For SrZrO3 (Pnma), the goal is a lattice parameter c of 5.96 Å within 0.01 Å, and PBE calculations in VASP 6.6.1 are used to find the share of Sr replaced by Ba that achieves it. Because the runs could be performed only at 0, 25, 50, 75 and 100 %, the search for the wanted value is restricted to these settings.

The search opens with a run at 50 %, which gives 5.92 Å.

Since the value is too low and one point gives no direction, we try 75 % next, which yields 5.96 Å. This meets the target of 5.96 Å within the tolerance, and the search stops.